A target ionisation energy sought within films with (100) faces

The question addressed here is which of 11 films with (100) faces reaches an ionisation energy of 4.345 eV, with a tolerance of 0.100 eV. It is answered by calculating the ionisation energy with PBEsol in CP2K 2026.2, candidate by candidate.

The band gap of each candidate is known from earlier calculations and is listed below.

| candidate | crystal structure | film | band gap (eV) |
|---|---|---|---|
| VAlO4(100) | I-4m2 | 5.5 Å | 0.674 |
| In3Sb2As(100) | I-4m2 | 9.1 Å | 0.550 |
| SnO2(100) | rutile | 7.2 Å | 1.647 |
| CaGaN(100) | P4/nmm | 3.5 Å | 0.681 |
| SiGe(100) | Pmma | 7.9 Å, H-capped | 1.232 |
| Hf3Se2O4(100) | – | 8 Å, Se at the surface | 0.759 |
| KLaTiO4(100) | P4/nmm | 3.8 Å | 3.678 |
| Ga5Sb4As(100) | I-4 | 19.0 Å | 0.606 |
| Al4N3F3(100) | C2 | 4.1 Å | 0.437 |
| HfO2(100) | Pca2_1 | 5.2 Å | 3.987 |
| Sr2TiSnO6(100) | I4/m | 8.4 Å | 2.357 |

For films with (100) faces, previous results show a tendency for the ionisation energy to be higher where the band gap is larger. This is used to guide the search.

The search begins with In3Sb2As(100), for which the calculated ionisation energy is 4.516 eV. Too high, so Al4N3F3(100) is tried next, with a smaller band gap of 0.437 eV. Its result is 4.409 eV. The result is within the tolerance, and the search ends with this crystal.